# The strain along [010] under uniaxial stress needed for a given volume per atom of HfO2 (P2_1/c)

For HfO2 (P2_1/c), the question is which strain along [010] under uniaxial stress gives a volume per atom of 11.61 Å³, with a tolerance of 0.01 Å³. The runs use PBE in VASP. Calculations are available only at -3, -1.5, 0, +1.5 and +3 %.

A first run at -3 % yields 11.57 Å³. The value found up to this point is too low. Stretching a crystal usually gives it more volume, so the search moves to 0 %, where the result is 11.67 Å³.

A straight line through the last two runs reaches the target at about -1.8 %. The nearest available setting is -1.5 %, which gives 11.63 Å³. Neither -3 % nor -1.5 % gives a result within the tolerance, even though they are neighbours and the target of 11.61 Å³ lies between their results. The closer one is -1.5 %, at 11.63 Å³. A straight-line estimate puts the target at about -2.0 %.